**Reaching a target mean nearest-neighbour distance for NiCu (R-3m) by varying the biaxial strain in the (0001) plane**

The aim here is to find the biaxial strain in the (0001) plane at which NiCu (R-3m) has a mean nearest-neighbour distance of 2.394 Å, to within 0.004 Å, using PBEsol in CP2K. The calculations are limited to a fixed set of settings, namely -3.6, -2.4, -1.2 and 0 %.

We start at 0 %, which gives 2.485 Å.
So far the value is too high. Since stretching a crystal usually moves its atoms apart, the next run moves to the side that this points to, with -2.4 %, and gives 2.425 Å.
A linear estimate from the last two results puts the target near -3.6 %. We therefore run at -3.6 %, the closest available setting, and obtain 2.395 Å.
The result falls within the tolerance, which completes the search in three runs.

For reference, every run described above is collected in the following table, in the order it was carried out.

```json
[
  {"strain (%)": 0, "mean nearest-neighbour distance (Å)": 2.485},
  {"strain (%)": -2.4, "mean nearest-neighbour distance (Å)": 2.425},
  {"strain (%)": -3.6, "mean nearest-neighbour distance (Å)": 2.395}
]
```